**Screening of crystals of space group P4/m for a given volume per atom**

Calculations with MACE-MPA-0+D3(BJ) in MACE were used to find which of 8 crystals of space group P4/m has a volume per atom of 14.309 Å³, within 0.070 Å³. We calculated one candidate at a time.

The following table lists the mean atomic mass, which is known for every candidate.

| candidate | mean atomic mass (u) |
|---|---|
| Sr2ZrTiO6 | 41.0 |
| Li2TaPO6 | 32.2 |
| Sr2HfTiO6 | 49.8 |
| Sr2ZrSnO6 | 48.1 |
| Na2TaNbO6 | 41.6 |
| Sr2HfPbO6 | 65.7 |
| Sr2ZrHfO6 | 54.1 |
| Sr2HfSnO6 | 56.8 |

Earlier results for crystals of space group P4/m show that those with a higher mean atomic mass mostly have a larger volume per atom. This trend guides the choice of candidates.

1. We started with Sr2HfSnO6, which gave 13.559 Å³.
2. The last result fell short of the target. We therefore moved to a higher mean atomic mass and calculated Sr2HfPbO6 (65.7 u), obtaining 14.334 Å³.

It is therefore the crystal that was looked for. The search required two runs.